At what biaxial strain in the (10-10) plane does the volume per atom of Zr5HfN6 (P-6m2) come to 12.329 Å³? A result within 0.030 Å³ is accepted, and each run is made with r2SCAN in VASP. The settings at which a calculation may be performed are restricted to -1, 0, +1 and +2 %.

The first run, at 0 %, gives 11.977 Å³. The next setting is fixed by the observation that stretching a crystal usually gives it more volume. As the present value is too low, the run is made at +2 %. It gives 12.334 Å³.

Since this lies within the tolerance, no further run is needed. From interpolation between the runs, the setting for exactly 12.329 Å³ is estimated to be about +1.97 %.